This part of the report searches for the strain along [100] under uniaxial stress that gives MgCr4FeO8 (Imm2) a transverse strain of 0.48 %, within 0.05 %, based on calculations with PBE in VASP 6.6.1. Only the settings -1.5, -0.75, +0.75 and +1.5 % were available for the runs.

Starting at +1.5 %, the calculation returns −0.52 %. It is known that a crystal that is stretched in one direction usually shrinks across it. As the current value was too low, this pointed towards −0.75 %, and that run returned 0.25 %. According to a straight line through the last two points, the target lies at about −1.42 %. The nearest setting that can be used is −1.5 %, which gives 0.51 %. This is close enough to the target of 0.48 %, so the search ended after three runs.